Selection of films with (11-20) faces by surface energy

Among 13 films with (11-20) faces, a crystal with a surface energy of 1.07 J/m² within 0.07 J/m² is sought. The surface energy is obtained for one candidate after another from PET-OMat-S calculations in UPET. Earlier calculations provide the mean nearest-neighbour distance for each candidate. These values are given in the following table.

| candidate | crystal structure | film | mean nearest-neighbour distance (Å) |
|---|---|---|---|
| Al4GaSb2As3(11-20) | R3m | 4.2 Å | 2.471 |
| Ni3Ge2(11-20) | P-6m2 | 7.7 Å | 2.364 |
| Ba3NaN(11-20) | P6_3/mmc | 12.5 Å | 3.028 |
| CoAg(11-20) | R-3m | 5.4 Å | 2.459 |
| MnCdTe2(11-20) | P-3m1 | 4.2 Å | 2.863 |
| MgZnHgTe3(11-20) | P3m1 | 11.2 Å | 2.721 |
| ZrTi2WC4(11-20) | R-3m | 6.2 Å | 2.061 |
| LiNbS2(11-20) | P6_3/mmc | 5.1 Å | 2.420 |
| MgSiN2(11-20) | R3m | 4.6 Å | 1.769 |
| SnC(11-20) | P3m1 | 7.1 Å | 1.905 |
| Ni2Pd(11-20) | P-3m1 | 6.6 Å | 2.441 |
| Y3Si2I(11-20) | P-3m1 | 8.3 Å | 2.826 |
| InCu2Sb(11-20) | P-6m2 | 8.4 Å | 2.601 |

For films with (11-20) faces, earlier results indicate that the surface energy is mostly lower where the mean nearest-neighbour distance is larger. This trend is used to select the next candidate. The initial candidate is MnCdTe2(11-20), which gives 0.04 J/m². The result lies below the target, so LiNbS2(11-20) is taken next because of its smaller mean nearest-neighbour distance of 2.420 Å. It gives 1.24 J/m². Drawing a straight line through the two most recent results gives a mean nearest-neighbour distance of roughly 2.483 Å. Among those left, Al4GaSb2As3(11-20) (2.471 Å) is nearest and yields 0.47 J/m². Since the result falls short of the target, the next candidate should have a smaller mean nearest-neighbour distance. This is Ni2Pd(11-20) (2.441 Å), which gives 1.85 J/m². With the result too high, a candidate with a larger mean nearest-neighbour distance is selected, namely CoAg(11-20) at 2.459 Å. It yields 1.09 J/m². This is the crystal in question, and no further candidates are examined.